At which biaxial strain in the (10-10) plane does the density of Al2GaInO6 (R3) reach 5.841 g/cm³, within 0.010 g/cm³? Calculations with PBEsol in Quantum ESPRESSO 7.5 answer this. The available settings are -3.6, -2.4, -1.2 and 0 %, and no others.

The first run is at 0 %. It gives 5.667 g/cm³. At this point the value is too low. The next setting follows from a known fact: stretching a crystal usually lowers its density. So we take -2.4 %. This gives 5.837 g/cm³. This meets the target 5.841 g/cm³. No further runs are needed.